**Strain along [11-20] under uniaxial stress as a means of fixing the maximum zone-centre phonon frequency without LO shift of MgZnO2 (R-3m)**

For MgZnO2 (R-3m), the strain along [11-20] under uniaxial stress is sought that gives a maximum zone-centre phonon frequency without LO shift of 604.81 cm⁻¹, with a tolerance of 0.80 cm⁻¹. All runs use PBEsol in VASP 6.6.1. No setting other than -1.5, 0, +1.5 and +3 % can be used in the runs.

Run 1, at 0 %, gives 613.94 cm⁻¹. This is too high. As the direction is not yet known, a second run is made at -1.5 %, giving 620.79 cm⁻¹.

The last two runs, joined by a straight line, place the target at about +2.0 %. At +1.5 %, the nearest setting available, the result is 608.53 cm⁻¹. Drawing a straight line through the two latest results puts the target near +2.4 %, so the next run is at +3 %. It gives 604.55 cm⁻¹. With this result inside the tolerance, the search is concluded.